Let's find, for Zn5TeSe4 (I-4m2), the shear strain between [110] and [001] at which the band gap is 1.164 eV, allowing 0.006 eV either way. The calculations are done with AM05 in SIESTA. For the structures, we used ones already relaxed with r2SCAN, a separate method from the one used here. Before guessing, remember that the setting can only be 0, +1.5, +3 and +4.5 %, because those are the runs we are able to do.

Our first run is at +4.5 %, and it returns 1.105 eV. Because the first run used an extreme setting and undershot, every remaining candidate lies on the same side. Next up is +1.5 %, and it comes out at 1.178 eV. Since +1.5 % and +4.5 % fall on opposite sides of the target, +3 %, which sits between them, is next. It gives 1.147 eV. No available setting works. The target of 1.164 eV lies between the results for +1.5 % and +3 %, two neighbouring settings, yet both miss the tolerance. Of the two, +1.5 % is closest with 1.178 eV. Drawing a line between them, we would hit the target near +2.2 %.